Target: an in-plane stress of −4.6 GPa for Li2O (antifluorite), with a tolerance of 0.5 GPa. We vary the biaxial strain in the (001) plane and calculate each case with PBEsol in Quantum ESPRESSO. Any run has to use one of -2, -1, +1 and +2 %. Settings in between are not available.

At −1 % the result is −2.3 GPa. The current value is too high, and more stretching needs more tensile stress. So the next run uses −2 %. The result is −4.8 GPa. This is close enough to −4.6 GPa, within the tolerance. The search ends after two runs. Between the runs, a setting of about −1.92 % would hit −4.6 GPa exactly.